A numerical search through crystals that contain tin for a wanted maximum zone-centre phonon frequency without LO shift

Which of 10 crystals that contain tin has a maximum zone-centre phonon frequency without LO shift of 693.0 cm⁻¹, within 20.0 cm⁻¹? I calculate the maximum zone-centre phonon frequency without LO shift candidate by candidate with PET-OMAD-S in UPET 0.3.1. The table lists the known mean atomic mass of each candidate.

| candidate | structure | mean atomic mass (u) |
|---|---|---|
| InCuSn2P4 | I-4 | 67 |
| GeSn2N4 | Pm | 52 |
| AgPd2Sn | F-43m | 110 |
| GeSn3C2 | I-4m2 | 75 |
| Cd2SnS3 | P-3m1 | 73 |
| SnTe2 | CdI2 type | 125 |
| Si3Ge2SnC2 | P3m1 | 47 |
| Cd3SnS4 | P4/mmm | 73 |
| Ag5AuSn2 | Pmm2 | 122 |
| SrSnO3 | cubic perovskite | 51 |

For crystals that contain tin, earlier results show the mean atomic mass and the maximum zone-centre phonon frequency without LO shift mostly moving in opposite directions: a higher mean atomic mass, a lower maximum zone-centre phonon frequency without LO shift. I choose the candidates with this in mind.

My first calculation is for InCuSn2P4. It gives 340.0 cm⁻¹. The value is below the target. I move to Si3Ge2SnC2, whose mean atomic mass is lower (47 u), and obtain 769.0 cm⁻¹. I estimate with a straight line through the last two results that the target lies at a mean atomic mass of about 51 u. The nearest remaining candidate, SrSnO3 (51 u), gives 690.0 cm⁻¹. That matches the target of 693.0 cm⁻¹ within the tolerance, and I stop after three runs.